Which of these 9 crystals that contain strontium has a density of states near the Fermi level of 0.266 states/eV per atom, within 0.030 states/eV per atom? We calculate the density of states near the Fermi level one candidate at a time, using r2SCAN in the unnamed code. The search starts from the known mean atomic mass of each crystal, listed here.

```json
[
  {"candidate": "SrCuO2 (P4/mmm)", "mean atomic mass (u)": 46},
  {"candidate": "SrTaNb2O6 (Amm2)", "mean atomic mass (u)": 55},
  {"candidate": "Sr2N (R-3m)", "mean atomic mass (u)": 63},
  {"candidate": "Sr2Ti2Sb2OF2 (I4/mmm)", "mean atomic mass (u)": 63},
  {"candidate": "SrIr2 (cubic Laves)", "mean atomic mass (u)": 157},
  {"candidate": "SrPd5 (P6/mmm)", "mean atomic mass (u)": 103},
  {"candidate": "SrPtSb (P-6m2)", "mean atomic mass (u)": 135},
  {"candidate": "Sr2FeBiO6 (Fm-3m)", "mean atomic mass (u)": 54},
  {"candidate": "SrAuSi3 (I4mm)", "mean atomic mass (u)": 74}
]
```

Guide for the choice: among crystals that contain strontium, a higher mean atomic mass has mostly come with a higher density of states near the Fermi level in earlier results.

First candidate: Sr2Ti2Sb2OF2. Its density of states near the Fermi level is 0.391 states/eV per atom. Too high. We choose SrCuO2, with a lower mean atomic mass of 46 u. It gives 0.174 states/eV per atom. Linear estimate from the last two results: mean atomic mass near 53 u. Closest remaining candidate: Sr2FeBiO6, at 54 u. Result: 0.055 states/eV per atom. For Sr2FeBiO6 the result moved away from the target. The mean atomic mass is a rough guide only. We continue. Since the value was too low, the next candidate had a higher mean atomic mass. This was SrTaNb2O6, with a mean atomic mass of 55 u, and it gave 0.253 states/eV per atom. That matches the target of 0.266 states/eV per atom. This is the crystal sought.